Adjusting the biaxial strain in the (001) plane to reach a set strain normal to the plane in VCr3B3C (Amm2)

To establish the biaxial strain in the (001) plane that gives VCr3B3C (Amm2) a strain normal to the plane of 0.45 % (tolerance 0.10 %), a series of PBEsol calculations was performed with GPAW. Runs are available at -1.6, -0.8, +0.8 and +1.6 % and at no other settings.

At −1.6 %, the initial run gave a value of 1.06 %. The current result was too high, and given that a crystal that is stretched in a plane usually gets thinner across it, the appropriate next setting was +0.8 %. This run returned −0.48 %. From a linear estimate through the last two runs, the target should be reached at roughly −0.65 %. At −0.8 %, the closest accessible setting, the value was 0.51 %. The result is within the tolerance, and no further runs were needed. In total the search took three runs.